The runs below seek the share of Ir replaced by Pt at which Ti2Co3Ir3 (R-3m) has a Sommerfeld coefficient of 3.369 mJ/(K²·mol of atoms), within 0.005 mJ/(K²·mol of atoms). All of them were carried out with PBEsol+DMFT in w2dynamics 1.1.5 on the bands of Quantum ESPRESSO 7.5. Structural relaxation was done in a separate, earlier step with r2SCAN, and the values here were computed on the resulting structures. The calculations assume a paramagnet at 600 K. The settings available for runs are 0, 33.3, 66.7 and 100 %, and each run uses exactly one of them.

The first run, at 33.3 %, gives 3.345 mJ/(K²·mol of atoms). The result is too low, but one run cannot show which way the setting should change, so the next calculation is done at 66.7 %. It gives 3.358 mJ/(K²·mol of atoms). According to a linear estimate based on the last two runs, the target is reached at about 95 %. The nearest available setting is 100 %, where the result is 3.382 mJ/(K²·mol of atoms). Between the neighbouring settings 66.7 % and 100 % the result passes the target of 3.369 mJ/(K²·mol of atoms), but neither of them lands within the tolerance, and no setting satisfies the search. The nearest result belongs to 66.7 %, with 3.358 mJ/(K²·mol of atoms). Interpolating linearly between the two gives an estimate of about 82 %.